We're looking through 11 crystals of three elements for a mean nearest-neighbour distance of 2.9130 Å, with a tolerance of 0.0300 Å. The mean nearest-neighbour distance of each candidate is calculated with rev-vdW-DF2 in Quantum ESPRESSO 7.5 as we go.

The table gives the mean atomic mass for all the candidates, known beforehand.

\begin{tabular}{lrr}
\hline
candidate & structure & mean atomic mass (u) \\
\hline
ZrWTe4 & P2/m & 131 \\
TaMo3S8 & Imm2 & 60 \\
Pb2TeO & P-4m2 & 139 \\
PtSn2S6 & C2/m & 69 \\
TaNbRu2 & P4/mmm & 119 \\
W4Te5Se3 & P3m1 & 134 \\
AlB5P6 & Amm2 & 22 \\
GeSn4C3 & Pmm2 & 73 \\
AlCuTe2 & Amm2 & 86 \\
Bi3SbTe6 & R3m & 151 \\
MgSnTe2 & P-6m2 & 100 \\
\hline
\end{tabular}

So for crystals of three elements, earlier results say the mean atomic mass and the mean nearest-neighbour distance mostly rise together. A higher mean atomic mass tends to mean a larger mean nearest-neighbour distance, and we pick on that basis. The first candidate is Bi3SbTe6, and it gives 3.1056 Å. The result exceeds the target, and the search turns to a lower mean atomic mass. The choice is W4Te5Se3, at 134 u, which yields 2.6497 Å. A straight line through the last two results puts the target at a mean atomic mass of about 144 u. Of the candidates left, Pb2TeO is nearest, at 139 u, and gives 2.9328 Å. So the search is over, since this crystal is the one being looked for.